## Search among crystals of space group R-3m for a target basal-plane thermal expansion coefficient at 300 K

From 13 crystals of space group R-3m, a crystal with a basal-plane thermal expansion coefficient at 300 K of 34.36 ×10⁻⁶/K, within 1.00 ×10⁻⁶/K, is to be found. Candidates are calculated singly with PET-OMAD-S in UPET 0.3.1.

The table below lists the shear modulus of every candidate, as obtained in earlier calculations.

\begin{tabular}{lr}
\hline
candidate & shear modulus (GPa) \\
\hline
K4CdP2 & 7.82 \\
K4ZnP2 & 8.26 \\
TaNbC2 & 143.59 \\
CdCN2 & 21.58 \\
NaYO2 & 47.91 \\
K4ZnAs2 & 6.31 \\
RbScS2 & 31.89 \\
NaScSe2 & 27.56 \\
NaScO2 & 72.60 \\
SnPbTe2 & 21.98 \\
NaScS2 & 35.08 \\
GaAlN2 & 159.77 \\
HfTaC2 & 170.57 \\
\hline
\end{tabular}

Among crystals of space group R-3m, a higher shear modulus has mostly been found together with a smaller basal-plane thermal expansion coefficient at 300 K in earlier calculations, and the search is guided accordingly. HfTaC2 is calculated first, giving 6.52 ×10⁻⁶/K. Since the value is too low, NaScS2 is calculated next for its lower shear modulus of 35.08 GPa. The result is 16.55 ×10⁻⁶/K. This is too low, so a crystal with a lower shear modulus is taken next: K4ZnAs2, with 6.31 GPa. It gives 40.70 ×10⁻⁶/K. A straight line through the last two points meets the target at a shear modulus of about 13.86 GPa. The nearest remaining crystal is K4ZnP2 (8.26 GPa), which gives 34.61 ×10⁻⁶/K. This matches 34.36 ×10⁻⁶/K within the tolerance, so the search is concluded with this crystal.